The task is to find the pressure that brings the density of SiC (zinc blende) to 3.36 g/cm³, within 0.01 g/cm³. Each run is a calculation with PET-MAD-S 1.6 in UPET 0.3.1. Runs are possible at 0, 5, 10 and 15 GPa, and at no other setting.

The first setting is 15 GPa. It gives 3.43 g/cm³.

So far the result is too high. It is known that pressure raises the density. The search therefore moves to 5 GPa. The value there is 3.29 g/cm³.

On a linear estimate, the target lies at about 10.0 GPa. The nearest setting we can use is 10 GPa. There the value is 3.37 g/cm³.

This is within the tolerance. No further run is needed.